**Going through crystals with the zinc-blende structure to match a Fermi velocity**

Which of 8 crystals with the zinc-blende structure has a Fermi velocity of 5.83 ×10⁵ m/s, within 0.20 ×10⁵ m/s? To find out, we run PBE calculations in CP2K, one candidate per run.

For every candidate, we already know the mean atomic mass, listed here:

```
candidate	mean atomic mass (u)
PdSb	114.09
WP	107.41
VN	32.47
CuF	41.27
FeN	34.93
GaSi	48.90
CuSe	71.26
PdSe	92.70
```

Here is what guides the choice: among crystals with the zinc-blende structure, a higher mean atomic mass mostly goes with a higher Fermi velocity, going by earlier results.

First up is CuSe, at 5.08 ×10⁵ m/s.

Below the target. Next is PdSe, whose mean atomic mass is higher at 92.70 u, giving 5.95 ×10⁵ m/s.

So this is the crystal we were looking for.